This search asks which of 12 crystals with the wurtzite structure has a band gap of 2.3 eV to within 0.1 eV. Candidates are calculated one by one with GLLB-SC, using GPAW. Before these calculations, all structures had been relaxed with r2SCAN.

Below, each candidate is shown with its mean atomic mass, which is known beforehand.

```
candidate,mean atomic mass (u)
CdSe,96
AlP,29
CdTe,120
CdS,72
GaN,42
AlN,20
AlSb,74
MgTe,76
SiGe,50
InP,73
AlAs,51
ZnO,41
```

For crystals with the wurtzite structure, earlier results suggest that as the mean atomic mass rises, the band gap tends to fall. That helps in choosing which candidate to try. The search begins with AlP. Its calculated band gap is 3.3 eV. We need a lower value, so we choose SiGe with its higher mean atomic mass of 50 u. It gives 0.8 eV. Linear estimation from the last two results points to a mean atomic mass of about 37 u. Next is ZnO, closest at 41 u, giving 2.3 eV. This is the crystal we were after, which ends the search after three runs.